Setting the lattice parameter a of LiLaCdP2 (Pmmm) by varying the pressure

Our question concerns LiLaCdP2 (Pmmm): which pressure yields a lattice parameter a of 3.9479 Å within 0.0090 Å? We proceed by running MACE-MPA-0 calculations in MACE. Since calculations could be done at 0, 2.5, 5 and 10 GPa only, the question must be answered among these values.

A first calculation at 5 GPa yields 3.9005 Å.
Because pressure usually shortens the lattice parameters and the current value is too low, the search moves to 0 GPa. The result there is 3.9974 Å.
Drawing a straight line through the last two results, we expect the target near 2.6 GPa. We therefore run at 2.5 GPa, the closest available setting, and obtain 3.9476 Å.
Since this is within the tolerance of the target value, the search is complete after three runs.

The complete sequence of runs is set out in the following table.

```
pressure (GPa)	a (Å)
5	3.9005
0	3.9974
2.5	3.9476
```